**Crystals of space group P4/mmm: selection by volume per atom**

The aim is to find which of 11 crystals of space group P4/mmm has a volume per atom of 35.3 Å³, within 0.7 Å³. The volume per atom is calculated with PBE in the unnamed code, one candidate at a time.

The table lists each candidate together with its mean atomic mass, which is already known.

| candidate | mean atomic mass (u) |
|---|---|
| Mo2C3 | 46 |
| Bi2Se3 | 131 |
| Bi3O | 161 |
| As | 75 |
| AlCu2 | 51 |
| Mg3ZrN | 36 |
| CaZrGe | 68 |
| NaTa | 102 |
| BeCd2Te3 | 103 |
| Sc5Al | 42 |
| ScAl3P2 | 31 |

Earlier results for crystals of space group P4/mmm indicate that the mean atomic mass and the volume per atom mostly rise together. Candidates with a higher mean atomic mass are therefore expected to have a larger volume per atom.

For the first candidate, BeCd2Te3, the calculated volume per atom is 43.4 Å³. The value exceeds the target. The next choice is CaZrGe, which has a lower mean atomic mass of 68 u, and the calculation gives 35.7 Å³. That result is within the tolerance, so this is the crystal that was sought.